Which of 16 films that contain magnesium has a band gap of 3.57 eV, within 0.10 eV? Candidates are run in turn with PBEsol in Quantum ESPRESSO 7.5. Starting point: mean nearest-neighbour distance per candidate, from earlier calculations.

| candidate | crystal structure | film | mean nearest-neighbour distance (Å) |
|---|---|---|---|
| MgZnO2(10-10) | R-3m | 3.5 Å | 1.9792 |
| LiMgSn(110) | half-Heusler | 6.7 Å | 2.7168 |
| MgTiO3(0001) | R-3 | 13.9 Å | 1.8916 |
| Mg3ZnO4(11-20) | R-3m | 7.5 Å | 2.0343 |
| MgZn5O6(10-10) | P31m | 9.7 Å | 1.9233 |
| YMgRu(010) | Cmcm | 4.5 Å | 2.7259 |
| MgAl2(0001) | CdI2 type | 21.5 Å | 2.9006 |
| MgZn2Te2Se(010) | Imm2 | 8.6 Å | 2.5405 |
| MgSnO2(010) | P2_1/m | 3.5 Å | 2.0027 |
| MgScGaO4(11-20) | R3m | 4.9 Å | 1.9302 |
| MgZn2P2(11-20) | P-3m1 | 9.8 Å | 2.4331 |
| MgMnGe(100) | P4/nmm | 9.6 Å | 2.5321 |
| MgZnCdO3(100) | Imm2 | 10.0 Å | 1.9732 |
| MgZnNF(11-20) | P-6m2 | 5.3 Å | 1.9570 |
| MgS(001) | rock salt | 15.5 Å | 2.5602 |
| La2MgTiO6(11-20) | R-3 | 11.1 Å | 2.0170 |

For films that contain magnesium, earlier results link a larger mean nearest-neighbour distance to a mostly smaller band gap. The next candidate is chosen on that basis.

The search begins with MgSnO2(010), for which the result is 1.78 eV. Too low. Moving to a smaller mean nearest-neighbour distance, MgZn5O6(10-10) (1.9233 Å) is calculated and yields 1.57 eV. Contrary to the guiding rule, MgZn5O6(10-10) is further from the target. Other factors besides mean nearest-neighbour distance are involved, and the search goes on. Since the result is below target, MgTiO3(0001) is chosen for its smaller mean nearest-neighbour distance of 1.8916 Å. It gives 3.57 eV. The search ends here with this crystal. Total: three runs.